Among 11 films that contain aluminium, the crystal with an electron affinity of 4.159 eV, within 0.060 eV, was searched for by calculating candidates individually with HSE06@PBE in GPAW. The geometries were taken from earlier relaxations performed with PBE.

The band gap of each candidate, as obtained in earlier calculations, appears in the table below.

```
candidate         crystal structure    film  band gap (eV)
AlB2AsP2(11-20)                P3m1   8.7 Å            1.2
AlGaS3(100)                    C2/m  22.7 Å            2.4
Al2CO(11-20)                  P-6m2   5.2 Å            2.6
AlIn2As3(100)                 I-4m2   4.3 Å            2.2
AlGa4As5(010)                    Cm   8.2 Å            1.7
AlGa2As2P(11-20)               P3m1   6.0 Å            1.0
Al3SbAs2(11-20)                P3m1   8.3 Å            1.5
AlAgO2(11-20)                  R-3m   4.4 Å            2.8
AlP(110)                zinc blende   3.9 Å            3.1
Al2InP3(11-20)                 P3m1   8.0 Å            2.1
AlBN2(010)                       Cm   8.2 Å            3.2
```

For films that contain aluminium, previous calculations indicate that those with a larger band gap mostly have a smaller electron affinity, and the next candidate was chosen on this basis.

Al2CO(11-20) was calculated first, with an electron affinity of 2.768 eV. With the result below the target, the search moved to AlGa2As2P(11-20), whose band gap is smaller at 1.0 eV, and obtained 4.648 eV. Linear estimation from the two most recent results points to a band gap of about 1.4 eV. Among the remaining crystals, Al3SbAs2(11-20), with 1.5 eV, is closest and gave 3.913 eV. A linear estimate based on the two latest results puts the target near a band gap of 1.3 eV. The nearest remaining candidate is AlB2AsP2(11-20), with 1.2 eV, which yielded 4.348 eV. The search was therefore concluded without a match. The results, taken together with the guiding rule, place the band gap of the sought crystal between 1.2 eV and 1.5 eV, whereas no remaining candidate lies in that interval. Of the crystals examined, AlB2AsP2(11-20) came nearest, with 4.348 eV.